I wanted to know at which biaxial strain in the (001) plane the volume per atom of KLaSiS4 (P2_1/m) would come to 26.4 Å³, within 0.1 Å³. This was worked out with PET-OMat-S calculations in UPET. Runs were possible only at the settings -1.2, 0, +1.2 and +2.4 %, so the calculations were limited to these values.

At 0 %, the first calculation gave 26.8 Å³.
At this point the value was too high. From physics, stretching a crystal usually gives it more volume. Following this, -1.2 % was run next and gave 26.4 Å³.
This met the target of 26.4 Å³ within the tolerance, so the search was complete.